**Locating a target lattice parameter a for Ti2Pb2P3Cl3 (P-6m2) by varying the pressure**

At what pressure does the lattice parameter a of Ti2Pb2P3Cl3 (P-6m2) come to 6.284 Å, within a tolerance of 0.004 Å? This is settled by calculations at the PBE level in the unnamed code. Calculations are, however, available only at 0, 0.5, 1 and 1.5 GPa, so the answer must be drawn from these settings alone.

We begin at 0 GPa, which gives 6.363 Å. 0.5 GPa is the setting taken next. The reasoning is straightforward: the value is at present too high, and pressure usually shortens the lattice parameters. At 0.5 GPa the calculation gives 6.334 Å. Drawing a straight line through the two most recent results, one expects the target at roughly 1.36 GPa. At 1.5 GPa, the nearest available setting, the value is 6.285 Å. This agrees with the target of 6.284 Å to within the tolerance, and the search ends after three runs.

The runs described above are listed in the table below, in the order in which they were carried out.

| pressure (GPa) | a (Å) |
|---|---|
| 0 | 6.363 |
| 0.5 | 6.334 |
| 1.5 | 6.285 |